For BaHf2PbO6 (P4/mmm), we look for the pressure giving a lattice parameter a of 4.085 Å, accepting results within 0.003 Å. The calculations use PBEsol in VASP. Only the settings 0, 2.5, 5 and 7.5 GPa are available for runs in this workflow.

Starting at 0 GPa gives a value of 4.132 Å. At this point the result is too high. It is known that pressure usually shortens the lattice parameters, so the search moves to 5 GPa, obtaining 4.095 Å.

A straight line through the last two runs reaches the target at about 6.4 GPa. The nearest available setting is 7.5 GPa, which gives 4.079 Å. No setting meets the tolerance. The target of 4.085 Å lies between the results for the neighbouring settings 5 GPa and 7.5 GPa, but neither is close enough. The nearer is 7.5 GPa, at 4.079 Å. A straight line between the two results reaches the target at about 6.6 GPa.